Tuning the strain normal to the plane of YAl8Fe4 (I4/mmm) by biaxial strain in the (001) plane

Search over biaxial strain in the (001) plane for YAl8Fe4 (I4/mmm). Target strain normal to the plane: 0.366 % within 0.060 %. Each run is a PBEsol calculation in VASP. Calculations can be done for -1.6, -0.8, +0.8 and +1.6 % and for no other settings.

At -1.6 %, the first calculation gives 0.673 %. Current value: too high. Since a crystal that is stretched in a plane usually gets thinner across it, the search moves toward +0.8 %. The run at +0.8 % gives -0.307 %. A straight line through the last two runs reaches the target at about -0.85 %. The nearest available setting is -0.8 %. It gives 0.328 %. This is close enough. The search is complete after three runs.